In this example we had 13 crystals that contain tungsten and wanted to find one with a Young's modulus of 65 GPa, within 2 GPa. We calculated the Young's modulus with rVV10 in the unnamed plane-wave code, one candidate at a time. For each candidate, the formation energy was available from earlier calculations, and we gathered these values into the table below.

\begin{tabular}{lrr}
\hline
candidate & structure & formation energy (eV/atom) \\
\hline
W3MoS8 & P-6m2 & -0.9176 \\
WMo3Te8 & P-6m2 & -0.1280 \\
WTe2 & CdI2 type & 0.2154 \\
WMoSe2S2 & P3m1 & -0.7182 \\
W2Te3Se & P3m1 & -0.0731 \\
WMo3Te8 & Imm2 & -0.1288 \\
PtWTe4 & P2/m & 0.0150 \\
WMoTe4 & P-6m2 & -0.0763 \\
TaWS4 & P-6m2 & -1.0121 \\
WMoTe2Se2 & P-6m2 & -0.2887 \\
ReWTeS3 & P2\_1/m & -0.4417 \\
WS2 & R3m & -0.8997 \\
W4Te5S3 & P3m1 & -0.2576 \\
\hline
\end{tabular}

Among crystals that contain tungsten, a higher formation energy had mostly gone together with a lower Young's modulus in earlier results. This pattern helped us decide which candidate to try. As the first candidate we took W4Te5S3. The result was 81 GPa. Too high. We moved to a crystal with a higher formation energy and chose WTe2, at 0.2154 eV/atom. Its result was 53 GPa. The last two results defined a straight line, which met the target at a formation energy of about 0.0127 eV/atom. We chose PtWTe4 (0.0150 eV/atom) as the closest match and obtained 56 GPa. The result was below the target. We therefore picked WMo3Te8 (P-6m2), with a lower formation energy of −0.1280 eV/atom, and got 66 GPa. The value lay within the tolerance, so this crystal was the one, and the search was complete after four runs.